We used VASP 6.6.1 with PBE+D3(BJ) to work out which pressure gave Bi2Sb2Se3S3 (R3m) a band gap of 0.19 eV, allowing 0.01 eV either way. Only the settings 0, 1, 2 and 3 GPa are admissible for the calculations.

We started at 0 GPa and got 0.32 eV. That first run, at the outermost setting, gave a value that was too high. Nothing lay past it, so we went the other way to 1 GPa, and the result was 0.24 eV.

We drew a straight line through the last two points, which hit the target near 1.6 GPa. We ran at 2 GPa, the closest setting we had, and got 0.19 eV. So we had hit the target within the tolerance and stopped.

Here are all the runs we just went through, in the order we did them.

| pressure (GPa) | band gap (eV) |
|---|---|
| 0 | 0.32 |
| 1 | 0.24 |
| 2 | 0.19 |